We determine the strain along [111] under uniaxial stress at which the mean nearest-neighbour distance of Si5Sn3 (P-43m) reaches 2.4762 Å within 0.0010 Å, using PBEsol calculations in VASP. Within this study, simulations are restricted to -2.4, -1.2, 0, +1.2 and +2.4 %.

A first calculation at 0 % returns 2.4675 Å. The value so far is too low. Since stretching a crystal usually moves its atoms apart, the next run uses +2.4 % and gives 2.4762 Å. This value is within the tolerance, and the search stops here after two runs.